Our question is this: which biaxial strain in the (001) plane brings the density of Ti2Al3Co3 (P-4m2) to 5.586 g/cm³, to within 0.007 g/cm³? To find out, we run calculations with PBE in VASP. For this question, the runs are limited to -1.5, -0.75, 0, +0.75 and +1.5 %. Other settings cannot be computed here.

The first run, at 0 %, gives 5.505 g/cm³.

The current result is too low. We can use what we know, namely that stretching a crystal usually lowers its density, to pick -1.5 % as the next setting. It gives 5.584 g/cm³.

That is close enough to the target of 5.586 g/cm³, so the search stops here after two runs.